**Searching among crystals of space group C2/m for a given mean nearest-neighbour distance**

Which of 12 crystals of space group C2/m has a mean nearest-neighbour distance of 2.3440 Å, to within 0.0200 Å? To answer this, the mean nearest-neighbour distance is calculated for one candidate at a time, with PBE in CP2K.

As a guide, the table below shows the mean atomic mass of each candidate, known beforehand.

```
candidate  mean atomic mass (u)
BaHf2O5                    71.8
SiGe7                      67.1
TaP2                       81.0
Zr3HfSe8                   90.3
TaAsP                      95.6
VP2                        37.6
NbP2                       51.6
Zn2As2O7                   35.7
TaAs2                     110.3
AlIn3N4                    53.4
TiW2SnS8                   65.9
Si                         28.1
```

For crystals of space group C2/m, previous results indicate that the mean nearest-neighbour distance is mostly larger where the mean atomic mass is higher. The search makes use of this when choosing the next crystal.

For the first candidate, Zr3HfSe8, the mean nearest-neighbour distance comes out at 2.6978 Å. As the result lies above the target, the next choice is NbP2, with a lower mean atomic mass of 51.6 u. It gives 2.4701 Å. From the last two results, a straight line suggests a mean atomic mass of about 30.2 u. The remaining candidate closest to this is Si (28.1 u), giving 2.3480 Å. This is the crystal that was sought, so the search stops after three runs.